This entry records a search for the biaxial strain in the (0001) plane at which Al3Ga3SbAs5 (P3m1) attains a mean nearest-neighbour distance of 2.459 Å to within 0.001 Å, using GFN1-xTB in tblite 0.8.0. Calculations for this entry are available only at -2, -1, 0, +1 and +2 %.

Starting at -1 %, the calculation gives 2.454 Å.
So far the result is too low. It is known that stretching a crystal usually moves its atoms apart, so 0 % is the natural next step, and it gives 2.459 Å.
The result lies within the allowed deviation from the target, so the search ends after two runs.